For AlNiCu3 (Cm), the share of Cu replaced by Ag is sought at which the mean nearest-neighbour distance comes to 2.549 Å, with a tolerance of 0.010 Å. The runs are EAM calculations performed in LAMMPS 22 Jul 2025. The available runs are restricted to 0, 33.3, 50, 83.3 and 100 %, and no intermediate settings can be computed.

A first calculation at 83.3 % gives 2.694 Å. This exceeds the target. To establish which way the value changes, a second run is made at 33.3 %, with the result 2.596 Å. Linear estimation from the last two results places the target near 9 %. The closest setting available is 0 %, where the value is 2.548 Å. This value meets the target of 2.549 Å within the tolerance, and no further run is needed.